Looking through crystals that contain copper for the right formation energy

Target: a formation energy of -0.330 eV/atom, within 0.070 eV/atom, among 16 crystals that contain copper. Each candidate is calculated separately with PBEsol in VASP. Here is the known mean atomic mass for every candidate:

```
candidate            mean atomic mass (u)
Mn4ZnCuO8 (F-43m)                   34.05
Ga2CuAuS4 (I-4)                     66.03
CsZrCuN2 (P-4m2)                    63.14
Al4CuMo (I4/mmm)                    44.57
Cu2AgPt (R-3m)                     107.51
InCuPd (P-6m2)                      94.93
GaTlCu2S4 (I-4)                     66.18
CoCuSeO (R3m)                       54.36
HfAl2Cu2SnO8 (Imm2)                 43.30
TiCu2Au (P4/mmm)                    92.98
CuHgO2 (P3m1)                       74.03
Zn2GaCuS4 (I-42m)                   49.03
Al6CuW (P4/mmm)                     51.16
ZnCu2P2 (I4/mmm)                    50.88
InCu2Au (P3m1)                     109.72
NiCuAg (P3m1)                       76.70
```

Earlier results for crystals that contain copper show that those with a higher mean atomic mass mostly have a higher formation energy as well. That guides which candidate to try.

1. InCu2Au goes first and comes out at 0.136 eV/atom.
2. Too high. Going to a lower mean atomic mass, I picked InCuPd (94.93 u), which gives -0.243 eV/atom.
3. A linear estimate from the two most recent results suggests a mean atomic mass of approximately 91.53 u. The nearest remaining candidate is TiCu2Au, with 92.98 u, which yields -0.106 eV/atom.
4. With TiCu2Au, the result moved off target despite its mean atomic mass. The search goes on. Over target, so lower mean atomic mass next. Candidate NiCuAg, mean atomic mass 76.70 u. Result: 0.169 eV/atom.
5. Against the rule of thumb, NiCuAg moved away from the target. Mean atomic mass is a guide, not the whole story. With the last result too high, CoCuSeO is chosen next for its lower mean atomic mass of 54.36 u. Its calculation gives -0.379 eV/atom.

This result fits, so this crystal is the answer and the search ends.